# Finding the biaxial strain in the (001) plane that gives NaPN2 (I-42d) a desired lattice thermal conductivity at 300 K

We want to find the biaxial strain in the (001) plane at which NaPN2 (I-42d) has a lattice thermal conductivity at 300 K of 12.8 W/(m K), to within 0.1 W/(m K), using PBEsol calculations in Quantum ESPRESSO. Calculations are available only at the following settings: 0, +1.5, +3 and +4.5 %.

We begin at 0 % and obtain 15.7 W/(m K). Starting at the limit of the range, the first run gave too high a value. The remaining settings all lie on one side of it. Of these, +1.5 % comes next. Its run gives 14.7 W/(m K). The last two runs, joined by a straight line, suggest about +4.3 %. We therefore try +4.5 %, the nearest available setting, which gives 12.8 W/(m K). The result lies within the tolerance of the target value, so no further runs are needed.